Among 15 crystals that contain germanium, which has a minimum direct gap of 4.1 eV, within 0.1 eV? To find out, we calculated the minimum direct gap of one candidate at a time with r2SCAN in GPAW. We did not relax the structures again. They had already been relaxed with PBEsol. The mean atomic mass of every candidate is known in advance and is listed below.

\begin{tabular}{lrr}
\hline
candidate & structure & mean atomic mass (u) \\
\hline
Ag2Ge2O3 & R-3m & 58 \\
GeO2 & Pbcn & 35 \\
Mg2SiGeO6 & Cc & 25 \\
CdGePbS4 & I-4 & 74 \\
BaAlGeH & P3m1 & 59 \\
GeSnS2 & Pm & 64 \\
ZrHfSiGeO8 & I-4 & 42 \\
Sc2GeS4 & I-4m2 & 42 \\
ZrGeO4 & I-4m2 & 38 \\
CsTlGe2Cl6 & P4/mmm & 70 \\
GeO2 & P4\_12\_12 & 35 \\
GeSiC2 & P6\_3mc & 31 \\
HfGeO4 & Cmmm & 53 \\
ZrGeO4 & Cmmm & 38 \\
ZnGeN2 & R-3m & 42 \\
\hline
\end{tabular}

The choice is guided by earlier results for crystals that contain germanium: those with a higher mean atomic mass mostly have a smaller minimum direct gap. Starting with GeO2 (Pbcn), we obtain a minimum direct gap of 2.5 eV. This is too low, so the next candidate should have a lower mean atomic mass. We chose Mg2SiGeO6, with a mean atomic mass of 25 u, which gives 4.5 eV. Fitting a straight line to the last two results gives a mean atomic mass of about 27 u for the target. The next candidate is GeSiC2 (31 u), the nearest one remaining, which gives 4.1 eV. This crystal therefore meets the requirement, and no further candidates need to be calculated.